Screening crystals of four elements for a given Debye temperature

The aim is to find, among 13 crystals of four elements, one with a Debye temperature of 287.02 K, within 10.00 K. Candidates are calculated one after the other with MACE-MPA-0 in MACE 0.3.16. Known values of the volume per atom, from previous calculations, for all candidates:

| candidate | volume per atom (Å³) |
|---|---|
| Mn2AlGaPb2 (P4mm) | 20.019 |
| La2AlFeO6 (Fm-3m) | 11.624 |
| HfTi2Pb3O9 (Pmm2) | 13.909 |
| MnPd2Pt2Ru3 (Pmmm) | 14.478 |
| TiNb2MnP2 (Pmn2_1) | 14.118 |
| AlGaFe2Co4 (P4/mmm) | 11.753 |
| Ti2VW3N6 (Imm2) | 9.597 |
| ScAlAsN (P3m1) | 18.262 |
| KSrNb2O6 (P4/mmm) | 13.481 |
| Ti2TaNbO8 (Immm) | 11.488 |
| ScAlIn4N6 (Cm) | 14.814 |
| Li2Ga2CdSn (R3m) | 21.601 |
| La3Al2RuO9 (P4/mmm) | 11.606 |

The choice of the next candidate follows a trend from earlier results for crystals of four elements: where the volume per atom is larger, the Debye temperature is mostly lower. First, AlGaFe2Co4 is calculated. Result: 514.96 K. Above target, so the next candidate is ScAlAsN, with a larger volume per atom of 18.262 Å³. It gives 282.02 K. This matches 287.02 K within the tolerance. The search ends here.